Among 16 crystals that contain tungsten, a crystal with a volume per atom of 16.0 Å³, within 0.2 Å³, was sought. Candidates were calculated one after another with PBEsol in Quantum ESPRESSO. The table below gives the mean atomic mass of every candidate, which was known beforehand.

\begin{tabular}{lr}
\hline
candidate & mean atomic mass (u) \\
\hline
AlW (Cmmm) & 105.41 \\
AgW (CsCl type) & 145.86 \\
Ta2NbW3C6 (Cm) & 89.87 \\
Ta3WN4 (Imm2) & 97.84 \\
WMo3N2 (Imm2) & 83.28 \\
AgW2 (Fmmm) & 158.52 \\
TaNb2W5 (I4/mmm) & 160.75 \\
CrAlW2N2 (P4mm) & 79.11 \\
TiNbW2C4 (Pmm2) & 69.56 \\
Ti3WC4 (Pm-3m) & 46.94 \\
TiCo4W (F-43m) & 77.91 \\
W2Mo5 (C2/m) & 121.06 \\
BaWO4 (I4\_1/a) & 64.19 \\
Ta2W3 (Fmmm) & 182.68 \\
W2N (P-31m) & 127.23 \\
WSe3 (P6/mmm) & 105.19 \\
\hline
\end{tabular}

The choice was guided by earlier results for crystals that contain tungsten, in which a higher mean atomic mass mostly went with a larger volume per atom.

Starting with W2Mo5, the volume per atom was found to be 15.4 Å³. The result was too low. A candidate with a higher mean atomic mass was therefore chosen, AgW at 145.86 u, and it gave 16.0 Å³. The search therefore ended with this crystal, which came within the tolerance of the target.